This part of the work searches over biaxial strain in the (001) plane for Ga3AsP2O12 (C2) until its volume per atom matches 12.94 Å³ to within 0.03 Å³, using PBEsol calculations in VASP. We can carry out the calculations at -1.6, -0.8, 0, +0.8 and +1.6 %, and at no other settings.

The first run, at 0 %, gives 13.26 Å³.

Our current value is too high, and stretching a crystal usually gives it more volume. That tells us which side to search, so the next setting was -1.6 %, giving 12.94 Å³.

This meets the target of 12.94 Å³ within the tolerance, and the search is finished.